Here's a search through 14 crystals of space group C2/m for a shear modulus of 27.1 GPa (tolerance 3.0 GPa). Each shear modulus is a MACE-MPA-0+D3(BJ) calculation in MACE 0.3.16, done one candidate at a time.

From earlier calculations we already know the volume per atom of every candidate:

| candidate | volume per atom (Å³) |
|---|---|
| ZrSn3S8 | 22.2 |
| SrCaO4 | 13.9 |
| LaLuO3 | 14.2 |
| Bi2Sb2Te3S3 | 29.5 |
| ZrHf2S6 | 21.7 |
| Zn2AlGa2InO8 | 11.0 |
| AlIn2Cu3O6 | 12.6 |
| Ba2Cu2O3 | 21.2 |
| La2LuAlO6 | 12.6 |
| La3Sc2N5 | 15.2 |
| Y2InN3 | 13.8 |
| HfSn2Se6 | 25.3 |
| Sc2InCu3O6 | 13.3 |
| LiAsBr4 | 26.6 |

The earlier results for crystals of space group C2/m point to a trend: a larger volume per atom mostly goes along with a lower shear modulus. That's what guides the choice here.

Starting with SrCaO4, the calculated shear modulus is 31.4 GPa. Since the result is above the target, I picked a crystal with a larger volume per atom, La3Sc2N5 with 15.2 Å³, and got 78.3 GPa. La3Sc2N5 went in the opposite direction to what the volume per atom suggested, so the volume per atom is only a rough guide. Since the result is above the target, I picked a crystal with a larger volume per atom, LiAsBr4 with 26.6 Å³, and got 9.8 GPa. Drawing a straight line through the previous two points, the target should be near a volume per atom of 23.7 Å³. The nearest remaining candidate is ZrSn3S8, at 22.2 Å³, which gives 25.9 GPa. It's within the tolerance, so this is the one. Total: four runs.